Target: a surface energy of 3.066 J/m² for HfNbCN (R3m), give or take 0.006 J/m². The setting to find is the thickness of a film with (11-20) faces. Calculations are done with PET-OMAD-S in UPET 0.3.1. The available settings are 4.8, 6.3, 7.9 and 9.5 Å. There are no runs at any other setting.

We start at 4.8 Å. That gives 3.158 J/m².

We started at one end of the settings and landed too high. So the search continues on the only side left, with 6.3 Å, giving 3.083 J/m².

The last step helped but fell short, so 9.5 Å next. It gives 3.036 J/m².

Since the target lies between the values at 6.3 Å and 9.5 Å, we pick 7.9 Å from that range. Result: 3.066 J/m².

That is within the tolerance, so the search stops here.